**Tuning the strain normal to the plane of InAgSn (Cm) by biaxial strain in the (010) plane**

I sought the biaxial strain in the (010) plane at which the strain normal to the plane of InAgSn (Cm) comes to −1.35 % with a tolerance of 0.30 %, running PBE calculations in GPAW at several settings. Calculations are available only at the following settings: -2, -1, +1 and +2 %.

The run at +2 %, with which I began, gives −2.71 %. The value so far is too low. Since a crystal that is stretched in a plane usually gets thinner across it, I move to −1 %, which gives 1.13 %. The straight line through the previous two results meets the target near +0.9 %. I chose +1 % as the closest setting and obtained −1.22 %. That is close enough to −1.35 %, and the search is complete.